To find the biaxial strain in the (11-20) plane that brings the volume per atom of Zn3Cd2Te2S3 (R3m) to 24.883 Å³ (tolerance 0.010 Å³), we ran a series of CHGNet 0.3.0+D3(BJ) calculations in the chgnet package. Within this study, runs can be made at -1, -0.5, 0, +0.5 and +1 % and at no other setting.

Our initial setting of 0 % gives 24.916 Å³.

At this stage the result was too high. It is known that stretching a crystal usually gives it more volume, so -1 % was chosen next, giving 24.772 Å³.

With the target bracketed by -1 % and 0 %, a run at the intermediate setting -0.5 % yields 24.879 Å³.

No further settings were tried, as this value falls within the tolerance. The search thus required three runs.

Between the runs, interpolation places 24.883 Å³ at about -0.446 %.